**Effective hole mass of crystals that contain gallium: screening for a target value**

A crystal with an effective hole mass of 0.434 mₑ (tolerance 0.080 mₑ) is sought among 10 crystals that contain gallium. Each candidate is calculated in turn, using r2SCAN+rVV10 in VASP 6.6.1. Geometries: relaxed earlier with PBE. Earlier calculations give the band gap of all candidates. They are collected in the following table.

```
candidate    structure  band gap (eV)
AlGa2P2N          Imm2           0.67
Al4Ga3As7          R3m           1.21
YAlGa2N4            Pm           1.96
Ga2InN3           Imm2           0.88
AlGa3InAs5         R3m           0.41
AlGa4As5           R3m           0.79
ScAlGa2N4           Pm           2.99
AlGaInP3          P3m1           1.36
Sc2AlGaN4          P-1           1.45
Al3GaB2As5P         Cm           0.45
```

Among crystals that contain gallium, earlier results indicate that a larger band gap mostly goes with a larger effective hole mass. The choice of candidates was guided by this.

The search begins with Al3GaB2As5P, which gives 0.257 mₑ.

Since the result is too low, AlGa2P2N follows, its band gap being larger at 0.67 eV. It gives 0.256 mₑ.

Contrary to expectation, AlGa2P2N lies further from the target. So the band gap alone does not decide the outcome, and the search goes on. Since the result is too low, AlGa4As5 follows, its band gap being larger at 0.79 eV. It gives 0.115 mₑ.

The result for AlGa4As5 moved away from the target, against the rule of thumb. The band gap is therefore not all that counts. The search is continued. To raise the value, Al4Ga3As7 is calculated (band gap 1.21 eV, larger): 0.194 mₑ.

To raise the value, Sc2AlGaN4 is calculated (band gap 1.45 eV, larger): 0.423 mₑ.

With this result the search ends, since this crystal is the one being looked for.